## A target volume per atom among crystals of space group I-4 that contain selenium

Which of 13 crystals of space group I-4 that contain selenium reaches a volume per atom of 25.4 Å³, within 0.3 Å³? r2SCAN calculations in the unnamed plane-wave code test one candidate at a time. Below, the mean atomic mass of each candidate, known in advance.

| candidate | mean atomic mass (u) |
|---|---|
| ZnIn2Se4 | 87 |
| MgAlGaSe4 | 62 |
| MgCuAgSiSe4 | 67 |
| ZnSnPbSe4 | 101 |
| AlAgSiSe4 | 68 |
| MgAg2GeSe4 | 79 |
| In2CdSe4 | 94 |
| GeSnSe4 | 85 |
| ZnCu2GeSe4 | 73 |
| AlGaHgSe4 | 88 |
| LiGaSiSe4 | 60 |
| BeCd4Se5 | 85 |
| ZnAu2SiSe4 | 100 |

Among crystals of space group I-4 that contain selenium, those whose mean atomic mass is higher have mostly shown a larger volume per atom in earlier results. The search uses this as a guide.

1. First up is AlGaHgSe4, at 26.1 Å³.
2. This is too high. The next candidate should have a lower mean atomic mass. GeSnSe4, at 85 u, gives 30.4 Å³.
3. GeSnSe4 breaks the rule of thumb and moves away from the target. Since mean atomic mass is not all that counts, the search goes on. To come down, the next choice is MgAlGaSe4, whose mean atomic mass of 62 u is lower. It gives 25.6 Å³.

This crystal fits the target, so the search stops here.